Which of the 10 crystals of space group P2/c reaches an effective hole mass of 0.4 mₑ, within 0.1 mₑ? The candidates are calculated in turn with r2SCAN, using VASP. The following table gives the minimum direct gap of the candidates, as obtained in earlier calculations.

| candidate | minimum direct gap (eV) |
|---|---|
| NaAuTe4 | 1.01 |
| LuNbO4 | 4.07 |
| TaBi2AsO8 | 4.08 |
| YNbO4 | 4.17 |
| TaNbBi2O8 | 3.76 |
| LaTaO4 | 4.66 |
| TaBi2PO8 | 4.44 |
| LiAuTe4 | 0.83 |
| TaBi2SbO8 | 3.15 |
| LuTaO4 | 4.90 |

Among crystals of space group P2/c, a larger minimum direct gap has mostly been found together with a larger effective hole mass in earlier results. The search makes use of this.

The search opens with TaBi2AsO8. Its effective hole mass is 1.0 mₑ. This is too high, so a crystal with a smaller minimum direct gap is chosen next: TaNbBi2O8, with a minimum direct gap of 3.76 eV. It gives 0.7 mₑ. The last two results indicate, by a linear estimate, a minimum direct gap of roughly 3.44 eV. Among those left, TaBi2SbO8 with 3.15 eV is nearest, and its result is 1.0 mₑ. This departs from the rule of thumb: TaBi2SbO8 lies further from the target. The minimum direct gap is thus not the only factor, and the search proceeds. Since the value lies above the target, NaAuTe4 follows, with its smaller minimum direct gap of 1.01 eV. It yields 0.6 mₑ. The result exceeds the target. The next candidate therefore has a smaller minimum direct gap: LiAuTe4 (0.83 eV), which gives 0.4 mₑ. With this value the target of 0.4 mₑ is met within the tolerance, and this crystal is taken as the one sought.